### Looking among crystals of space group C2/m for one with the wanted minimum direct gap

Using PBEsol in SIESTA, the minimum direct gap of 12 crystals of space group C2/m is calculated one at a time until one comes to 0.99 eV, within 0.20 eV. From earlier calculations, the volume per atom of each candidate is already known. Here they are:

```
candidate    volume per atom (Å³)
Sc2O3                       10.95
YIn2Cu3O6                   14.35
LaGaAu2O4                   15.55
Ga2In2SiO8                  12.27
Zr3Si2O10                   11.45
ScInO3                      12.59
Sr2TaAlS6                   21.13
Sn2Pb2Te3Se                 31.48
Zr2HfSiO8                   11.34
Na5LiF6                     11.75
HfPt2SnS8                   20.86
Y2Si2O7                     12.90
```

Earlier results for crystals of space group C2/m show that those with a larger volume per atom mostly have a smaller minimum direct gap, so I used that to guide the choice.

1. Starting with Zr2HfSiO8, the result was 2.45 eV.
2. Too high, so the search moved to a larger volume per atom. The next candidate, LaGaAu2O4 with 15.55 Å³, gave 1.04 eV.

That matches the target of 0.99 eV within the tolerance, so this is the crystal I was looking for. It took two runs to find it.